Finding the biaxial strain in the (010) plane that gives AlGaO3 (C2/m) a chosen density

Calculations with PBE, run in VASP 6.6.1, can tell us at which biaxial strain in the (010) plane the density of AlGaO3 (C2/m) comes to 4.749 g/cm³, within a tolerance of 0.020 g/cm³. It helps to keep in mind that the calculations cover just -1.2, 0, +1.2 and +2.4 %, and nothing beyond these settings.

We begin at 0 %, which gives 4.710 g/cm³. The value so far is too low. Since stretching a crystal usually lowers its density, the next setting to try is -1.2 %, on the side this points to. It gives 4.796 g/cm³. Two adjacent settings, -1.2 % and 0 %, produce results on opposite sides of 4.749 g/cm³, but both are too far from it to count. The search therefore finds no suitable setting. The closest result belongs to 0 %, at 4.710 g/cm³, and linear interpolation between the two puts the target near -0.5 %.